To find a crystal among 13 crystals of space group Amm2 whose band gap equals 1.81 eV within 0.10 eV, we calculated the band gap candidate by candidate using PBE in the unnamed plane-wave code. The following table gives, for each candidate, the mean nearest-neighbour distance known from earlier calculations.

| candidate | mean nearest-neighbour distance (Å) |
|---|---|
| MgGeSnO5 | 1.9579 |
| TaPb2BiO6 | 2.0719 |
| CsLaZrHfO6 | 2.2115 |
| Zr2HfSiO8 | 1.9215 |
| LaTaPb2O6 | 2.0890 |
| In2BrCl | 2.9443 |
| CdGeAs2 | 2.5180 |
| ZrHf3N2 | 2.2430 |
| Zr3TiSe8 | 2.5747 |
| Ca2Ti2SO5 | 2.0078 |
| AlGa3P4 | 2.3829 |
| ScTaPb2O6 | 2.0528 |
| YTaPb2O6 | 2.0650 |

The choice of candidates was guided by earlier results for crystals of space group Amm2, in which a larger mean nearest-neighbour distance mostly goes together with a smaller band gap.

For the first candidate, ZrHf3N2, we obtain a band gap of 0.00 eV.

As the value lies below the target, the search continued with Zr2HfSiO8, which has a smaller mean nearest-neighbour distance of 1.9215 Å and gives 3.54 eV.

A straight line through the last two results puts the target at a mean nearest-neighbour distance of about 2.0786 Å. Of the candidates left, TaPb2BiO6 comes nearest, with 2.0719 Å. It gives 1.90 eV.

Its value matches the target of 1.81 eV within the tolerance, so this is the crystal that was sought.